The question is which of 8 point defects in crystals that contain tin has a gap between filled and empty levels of 0.662 eV, within 0.040 eV. I calculated the gap between filled and empty levels for one candidate at a time, with PBEsol in Quantum ESPRESSO 7.5. Earlier calculations give the distance to the site's neighbours of each candidate. Here they are:

```
candidate   crystal structure                      defect  mean distance to neighbours (Å)
Si3Sn3N8                   Pm  Ge-doped, cell of 28 atoms                           1.8870
HfSn3O8                  C222                     4.17% N                           2.1149
Si5SnC6                  P3m1  Ga-doped, cell of 48 atoms                           2.0136
SnO2                 I4_1/amd  As-doped, cell of 30 atoms                           2.5267
Cu2ZnSnS4                 I-4  Se-doped, cell of 40 atoms                           2.4672
ZrSiGeSnO8                 Pm                     12.5% N                           1.9956
GeSn3O8                  Pmmm  Bi-doped, cell of 24 atoms                           2.1726
Ba3Hf2SnO9             P4/mmm                     11.1% N                           2.1228
```

The choice was guided by earlier results for point defects in crystals that contain tin. In those, a larger distance to the site's neighbours mostly came with a smaller gap between filled and empty levels.

The search began with Ba3Hf2SnO9 with 11.1% N. That gives 0.000 eV. The result is below the target. I moved to a crystal with a smaller distance to the site's neighbours, Ge-doped Si3Sn3N8 with 1.8870 Å. It comes out at 1.373 eV. A straight line through the last two points suggests a distance to the site's neighbours of about 2.0091 Å. So I took Ga-doped Si5SnC6, at 2.0136 Å, the closest remaining match. That gives 0.000 eV. From the last two runs, a linear estimate gives a distance to the site's neighbours of roughly 1.9526 Å. ZrSiGeSnO8 with 12.5% N has 1.9956 Å, the nearest of those left. The result is 0.655 eV. This is the one. The search among the crystals stops here.